Calculations with PBE in the unnamed code serve to find the biaxial strain in the (111) plane that brings the density of Al3In (Cu3Au type) to 4.31 g/cm³, to within 0.01 g/cm³. Calculations are available only at -1.5, -0.75, 0, +0.75 and +1.5 %, so the answer must be chosen from these settings.

The search begins at 0 % with a value of 4.23 g/cm³. It is known that stretching a crystal usually lowers its density. The present value is too low, so the search moves to -0.75 % and obtains 4.26 g/cm³. A linear estimate places the target at about -2.00 %. At -1.5 %, the nearest available setting, the result is 4.30 g/cm³. The target of 4.31 g/cm³ is thereby reached within the tolerance, after three runs in total.